Finding among crystals of space group P3m1 a crystal with a target maximum zone-centre phonon frequency without LO shift

The target was a maximum zone-centre phonon frequency without LO shift of 648.43 cm⁻¹, with a tolerance of 20.00 cm⁻¹, and the candidates were 10 crystals of space group P3m1. Each run used PBEsol in the unnamed plane-wave code and covered a single candidate.

The bulk modulus of each candidate was already known from earlier calculations and is listed below.

```
candidate   bulk modulus (GPa)
Hg6Se5S                   52.2
TiTaMoP3                 193.4
Al3AsP2                   81.7
NiAuPdSn                 124.3
TiTaCN                   304.8
NbMoSi                   181.2
Zn4SeS3                   74.7
MgZn5Se2S4                69.3
HfTi2CN2                 275.8
HfTiAsC                  165.0
```

For crystals of space group P3m1, earlier results indicated that a higher bulk modulus mostly went with a higher maximum zone-centre phonon frequency without LO shift. We used this to choose among the candidates.

1. Starting with NbMoSi, we found a maximum zone-centre phonon frequency without LO shift of 417.15 cm⁻¹.
2. The last value fell short of the target, so TiTaCN, with its higher bulk modulus of 304.8 GPa, was calculated next, giving 747.28 cm⁻¹.
3. From the last two results, a linear estimate gave a bulk modulus of about 267.8 GPa. Of those not yet calculated, HfTi2CN2 was nearest at 275.8 GPa. It gave 648.17 cm⁻¹.

The value was close enough to 648.43 cm⁻¹, and the search stopped with this crystal.